This section searches 10 single layers for an ionisation energy of 5.7 eV, with a tolerance of 0.1 eV. The calculations use PBE+D3 in GPAW and proceed candidate by candidate. The structures used here come from an earlier relaxation with PBE.

Previous calculations supply the band gap for all candidates. They are listed below.

| candidate | band gap (eV) |
|---|---|
| Sb4SeS5 | 0.7 |
| BiI3 | 2.6 |
| BiCl3 | 3.3 |
| BiSb5Te9 | 0.7 |
| Ga2In4Se3S3 | 1.5 |
| Sb2SeS2 | 0.7 |
| BiSb5Se9 | 0.5 |
| Be2SnSe6O | 1.4 |
| BiBr3 | 3.0 |
| BiSb3Te6 | 0.6 |

Among single layers, a larger band gap has mostly gone with a higher ionisation energy in earlier results. The search uses this to choose among the candidates.

A first calculation for BiI3 gives an ionisation energy of 6.6 eV.

Too high a result points to a crystal with a smaller band gap. The choice is Be2SnSe6O, with 1.4 eV. It yields 5.9 eV.

The next candidate, Sb4SeS5, has a smaller band gap of 0.7 eV, since the last result was too high. It gives 5.7 eV.

The result falls within the tolerance around the target. This crystal is therefore the one looked for, found after three runs.